# Matching a wanted maximum zone-centre phonon frequency without LO shift across crystals with the rock-salt structure

This workflow searches 10 crystals with the rock-salt structure for one whose maximum zone-centre phonon frequency without LO shift equals 237.4 cm⁻¹ to within 20.0 cm⁻¹, calculating candidates one after another with rev-vdW-DF2 in CP2K.

Earlier calculations already provide the bulk modulus for every candidate, and these values are collected in the following table.

```
candidate  bulk modulus (GPa)
YSb                     62.82
ScN                    205.38
BaTe                    30.45
ZrC                    234.91
PbTe                    39.83
HfN                    277.90
YAs                     79.37
ZrN                    257.56
YP                      89.72
YN                     166.59
```

Since, among crystals with the rock-salt structure, the maximum zone-centre phonon frequency without LO shift has mostly been higher where the bulk modulus is higher, the workflow takes this into account when choosing the next candidate.

1. Beginning with HfN, the workflow obtains a maximum zone-centre phonon frequency without LO shift of 501.3 cm⁻¹.
2. With the last result too high, YP is chosen next for its lower bulk modulus of 89.72 GPa. Its calculation gives 248.3 cm⁻¹.

This crystal satisfies the target within the tolerance, which ends the search after two runs.